Which of 11 crystals that contain cadmium has a band gap of 3.59 eV, within 0.10 eV? Candidates are calculated one after another with PBE0@PBE in GPAW 26.7.0. The crystal structures were relaxed with r2SCAN before these calculations.

Known values of the mean atomic mass for all candidates are as follows.

```
candidate    structure  mean atomic mass (u)
Cd2Sn3O8          C2/m                    55
Mg3Zn3Cd2S8       Cmm2                    47
ZnCdSiGeO6          R3                    37
Al2CdSO3          R-3m                    35
CdSnO2          P2_1/m                    66
Tl2CdSe2O6        R-3m                    70
K4CdSb2           R-3m                    73
ZnCd2Te2Se        Imm2                   104
BaCd2P2          P-3m1                    85
Zn3Cd3Te4S2         Pm                    92
K2CdSe2O6         R-3m                    40
```

Earlier results for crystals that contain cadmium show that those with a higher mean atomic mass mostly have a smaller band gap. This is used to guide the choice of candidates.

For ZnCd2Te2Se, the first candidate, the band gap comes out as 2.00 eV. Since the value is too low, BaCd2P2 is calculated next for its lower mean atomic mass of 85 u. The result is 2.02 eV. Too low. A lower mean atomic mass is chosen next, that of Cd2Sn3O8 (55 u), which yields 3.54 eV. The search among the crystals ends here, since this one fulfils the condition.